Using PBE in GPAW, we calculate the density of states near the Fermi level of 10 crystals of space group P-3m1 that contain palladium one at a time until we find one at 1.23 states/eV per atom, within 0.04 states/eV per atom. The crystal structures were relaxed beforehand with PBEsol, a different method from the one used for these values. For each candidate we already know the mean atomic mass, as shown below.

| candidate | mean atomic mass (u) |
|---|---|
| PdPtTe2 | 139 |
| CuPdSn2 | 102 |
| AuPdSn2 | 135 |
| Au3PdSn4 | 147 |
| In3Pd2 | 111 |
| CoNiPd | 75 |
| InPdSn2 | 115 |
| NiPd | 83 |
| MnPdTe2 | 104 |
| CoCuPd | 76 |

For crystals of space group P-3m1 that contain palladium, previous results suggest that the mean atomic mass and the density of states near the Fermi level tend to move in opposite directions: a higher mean atomic mass mostly means a lower density of states near the Fermi level. The search makes use of this. A first run for InPdSn2 yields 0.41 states/eV per atom. Since the value is too low, we picked CoNiPd, which has a lower mean atomic mass of 75 u. The result is 1.21 states/eV per atom. This crystal meets the target within the tolerance, so no further candidates were needed after two runs.